The task is to find, among 10 crystals that contain caesium, a crystal with a volume per atom of 16.520 Å³ give or take 1.000 Å³. We work through the candidates one by one, using PBEsol in SIESTA.

The following table gives the known mean atomic mass for every candidate.

```
candidate         structure  mean atomic mass (u)
CsCdBr3    cubic perovskite                    97
CsAlO2                Fd-3m                    48
Cs4BaNa7              P-3m1                    69
CsCdF3     cubic perovskite                    60
Cs4Ba5Na3              Amm2                   107
Cs2TiCl6              Fm-3m                    58
CsPbF3     cubic perovskite                    79
CsTlBr3               Fm-3m                   115
Cs2ZnCl4             P2_1/m                    68
Cs2CuAsI6             Fm-3m                   117
```

Earlier results show that, for crystals that contain caesium, the volume per atom is mostly larger where the mean atomic mass is higher. This is the rule we use to pick candidates.

1. The search opens with Cs4BaNa7, whose calculated volume per atom is 54.003 Å³.
2. The result is above the target. We therefore move to a lower mean atomic mass and try CsAlO2 (48 u), which gives 16.875 Å³.

This is the crystal we were looking for.